# Which biaxial strain in the (001) plane gives SiGeSn2O8 (Immm) the right minimum direct gap

The question here is at which biaxial strain in the (001) plane the minimum direct gap of SiGeSn2O8 (Immm) reaches 1.74 eV, within 0.04 eV. We'll answer it with PBE calculations in SIESTA. For the structures, we started from ones relaxed with PBEsol. The runs are limited to -2.25, -1.5, -0.75 and 0 %, with nothing in between.

Starting at 0 %, we get 1.26 eV.

Here the first run already used the outermost setting and landed too low. With only one side left to try, we take -0.75 %, and the result is 1.45 eV.

The last step helped but fell short. Going on to -1.5 %, we get 1.65 eV.

Right direction, not enough. Next we try -2.25 %, further along, and get 1.85 eV.

We end up between -2.25 % and -1.5 %, two adjacent settings whose results straddle 1.74 eV. Neither is close enough. If we pick the nearer, that's -1.5 % at 1.65 eV, and a straight line between the two results crosses the target at around -1.84 %.